I want to find the biaxial strain in the (0001) plane at which the maximum zone-centre phonon frequency without LO shift of Pb2TeS (R-3m) reaches 161.8 cm⁻¹, within 0.7 cm⁻¹, using PBE calculations in CP2K. For this, I am restricted to runs at -1.5, 0, +1.5 and +3 %.

First setting tried: +1.5 %. Result: 156.2 cm⁻¹. Too low. With a single point I cannot tell the direction, so I tried +3 % as well and got 152.4 cm⁻¹.

The last step went the wrong way, so I went to 0 %, on the other side. It gives 159.8 cm⁻¹. A straight line through the last two runs reaches the target at about −0.8 %. The nearest setting available is −1.5 %, which gives 163.2 cm⁻¹. End of search, no setting found. The results for the neighbouring settings −1.5 % and 0 % bracket 161.8 cm⁻¹, yet both miss the tolerance. Best is −1.5 %, giving 163.2 cm⁻¹. By linear interpolation the target would sit near −0.9 %.